# Search over pressure for a target lattice parameter c of ZrTi6N7 (R-3m)

At which pressure does the lattice parameter c of ZrTi6N7 (R-3m) come to 51.22 Å, to within 0.05 Å? Calculations with PBE in SIESTA are used to find out. Permitted settings for the runs: 0, 5, 10 and 20 GPa.

At 10 GPa, the calculated value is 51.69 Å. So far the value is too high. It is known that pressure usually shortens the lattice parameters. The next setting is therefore 20 GPa, which gives 51.19 Å. The result is within the tolerance, so no further runs are needed. Total: two runs.